One candidate at a time, the density is calculated with PET-OMAD-S in UPET until one of 11 crystals of four elements gives 8.34 g/cm³ within 0.10 g/cm³. Known in advance for all candidates: the mean atomic mass.

```
candidate    structure  mean atomic mass (u)
Pb6Te2Se3S          Pm                147.28
Mg2CdHg2Te5       C222                120.02
Ti2NbC2N          I4mm                 37.78
Si3GeSn2C4        P3m1                 44.23
Al6As2PN3           Cm                 32.06
AlGa2SbAs2       I-4m2                 73.01
Zn2CdHgSe4        P3m1                 94.96
GeSnPbC          P-4m2                102.64
Zr2TiNiSi4          Pm                 50.17
Be2Cd3TeS4       I-4m2                 61.11
Al2Ga2InAs5      I-4m2                 68.28
```

Guide for the search: in crystals of four elements, earlier results pair a higher mean atomic mass mostly with a higher density.

Run 1: Si3GeSn2C4. Result 5.11 g/cm³. A higher mean atomic mass should raise the result. Candidate Pb6Te2Se3S (147.28 u) gives 8.28 g/cm³. The target was 8.34 g/cm³, and this crystal meets it. Search stopped after two runs.